Which of the crystals that contain calcium has the wanted maximum zone-centre phonon frequency without LO shift

Our goal is a crystal with a maximum zone-centre phonon frequency without LO shift of 266.1 cm⁻¹, allowing 20.0 cm⁻¹ either way. There are 10 crystals that contain calcium to choose from, and each calculation, done with r2SCAN+rVV10 in the unnamed code, covers one of them. Here is the volume per atom of each candidate, taken from earlier calculations.

```
candidate  structure  volume per atom (Å³)
CaSe2         I4/mmm                26.397
Ca2TaInO6     P4/mmm                13.217
Ca4Bi2O       I4/mmm                26.089
Ca4Sb2O       I4/mmm                25.229
CaH2        fluorite                13.106
CaCl2       fluorite                24.655
Ca4P2O        I4/mmm                21.415
Ca2TaBiO6     P4/mmm                14.690
Ca4As2O       I4/mmm                22.364
Ca2ZrGeO6       Amm2                12.674
```

Earlier results for crystals that contain calcium show that those with a larger volume per atom mostly have a lower maximum zone-centre phonon frequency without LO shift. We use this to guide the choice.

We start with CaH2, which gives 979.9 cm⁻¹. That's above the target. Next is CaSe2, whose volume per atom is larger at 26.397 Å³, and it gives 265.6 cm⁻¹. So this crystal is the one we were looking for.